## Which of the films that contain cobalt has the wanted net spin moment per atom

The task is to find, among 16 films that contain cobalt, a crystal with a net spin moment per atom of 0.9 μB, within 0.1 μB. We calculate the net spin moment per atom for one candidate after another, with PBE in the unnamed code. The following table gives the density of states near the Fermi level for each candidate, as obtained in earlier calculations.

| candidate | crystal structure | film | DOS within 0.2 eV of the Fermi level (states/eV per atom) |
|---|---|---|---|
| Co2Pt3Rh(101) | P4/mmm | 10.6 Å | 1.4 |
| Zr2VCoH6(010) | Amm2 | 3.6 Å | 0.5 |
| CoRh(11-20) | WC type | 6.6 Å | 1.3 |
| Al3CoNiPt(110) | C2/m | 9.7 Å | 0.5 |
| Na2CoRuO4(010) | C2/m | 7.6 Å | 0.4 |
| Co2CuAg(110) | P4mm | 7.6 Å | 0.7 |
| TiAl5Co(001) | – | 13 Å, Ti at the surface | 0.6 |
| Fe2CoNi(100) | Imm2 | 6.2 Å | 0.9 |
| TiAl2CoPt2(010) | Amm2 | 3.9 Å | 0.7 |
| Co3Mo(0001) | P6_3/mmc | 6.1 Å | 1.0 |
| CoPt(11-20) | R-3m | 4.1 Å | 1.5 |
| Co5Ag2(0001) | – | 14 Å, Ag at the surface | 0.8 |
| Co3W(0001) | P6_3/mmc | 8.2 Å | 0.9 |
| Co2Si(100) | Pnma | 4.9 Å | 1.2 |
| Al5CoNi4(110) | P4/m | 13.7 Å | 0.6 |
| Fe3CoNi2(110) | Pmmm | 8.2 Å | 1.0 |

To choose among the candidates, we use a trend seen in earlier results for films that contain cobalt: those with a higher density of states near the Fermi level mostly show a larger net spin moment per atom. We start the search with Co5Ag2(0001) and obtain 1.1 μB. This is too high, so we turn to a crystal with a lower density of states near the Fermi level: Co2CuAg(110), whose density of states near the Fermi level is 0.7 states/eV per atom. It gives 0.9 μB. This crystal is the one we were looking for, so the search ends here.